The goal is a band gap of 1.86 eV for RbPbCl3 (cubic perovskite), within 0.02 eV. The setting varied is the pressure. Calculations use PBE in VASP 6.6.1. Runs are possible only at the following settings: 0, 0.5, 1 and 2 GPa.

The starting setting is 0 GPa. The calculated value there is 2.19 eV. The first run used the setting at one end of the range, and its value is too high. Only settings on one side of it remain. The next run uses 0.5 GPa. It gives 2.11 eV. The last two results define a straight line. This line meets the target at about 2.06 GPa. The next run uses the nearest setting, 2 GPa, and gives 1.87 eV. This meets the tolerance. The workflow ends the search.